For Pt4Si3Ge (Cmc2_1), where does the density hit 12.25 g/cm³, to within 0.01 g/cm³, as we vary the biaxial strain in the (001) plane? We find out with PBE in CP2K. Now, runs can be done at -1, -0.5, 0, +0.5 and +1 %, but not at any other setting.

Our opening run at +1 % yields 12.19 g/cm³. The value so far is too low, and since stretching a crystal usually lowers its density, the next setting to try is +0.5 %, which gives 12.25 g/cm³. So we have hit the target of 12.25 g/cm³ within the tolerance, and it took two runs in total.